# Finding the biaxial strain in the (010) plane that gives InAlSb2 (Cm) a target in-plane stress

The aim is to find the biaxial strain in the (010) plane at which InAlSb2 (Cm) has an in-plane stress of 1.353 GPa, to within 0.100 GPa. Calculations use PET-MAD-S 1.6 in UPET 0.3.1. The available settings are -1.5, -0.75, +0.75 and +1.5 %. No other settings can be run.

The search begins at −1.5 %, which gives −1.423 GPa.
So far the value is too low. We know that more stretching needs more tensile stress. The search therefore moves to +0.75 % and obtains 0.644 GPa.
From a straight line through the last two points, the target lies at about +1.52 %. The run at +1.5 % gives 1.299 GPa.
This lies within the tolerance. The search stops here, after three runs.